The task is to find the strain along [11-20] under uniaxial stress at which MnFe2Ni9 (P-3m1) has a density of 8.723 g/cm³, to within 0.008 g/cm³. The calculations use PET-OMat-S in UPET 0.3.1. The calculations can be set up for the following settings and no others: -1.5, 0, +1.5 and +3 %.

The first run, at 0 %, gives 8.658 g/cm³. So far the result is too low. We know that stretching a crystal usually lowers its density. This points to -1.5 % as the next setting, which gives 8.721 g/cm³. The value is close enough to the target, so the search ends after two runs.